# Biaxial strain in the (001) plane needed for a given mean nearest-neighbour distance in W2MoSi3Ge3 (Cm)

At what biaxial strain in the (001) plane does the mean nearest-neighbour distance of W2MoSi3Ge3 (Cm) come to 2.6149 Å, within a tolerance of 0.0020 Å? Calculations with PBE in VASP 6.6.1 are used to find out. Calculations for this entry are available only at -1.5, -0.75, 0, +0.75 and +1.5 %.

The opening run is made at 0 % and comes out at 2.6245 Å. So far the result is too high. It is known that stretching a crystal usually moves its atoms apart, so -1.5 % is the natural next step, and it gives 2.6010 Å.

A linear estimate from the last two results puts the target near -0.61 %, so the next run is at -0.75 %, the closest setting available, and gives 2.6148 Å. The result lies within the allowed deviation from the target, so the search ends after three runs.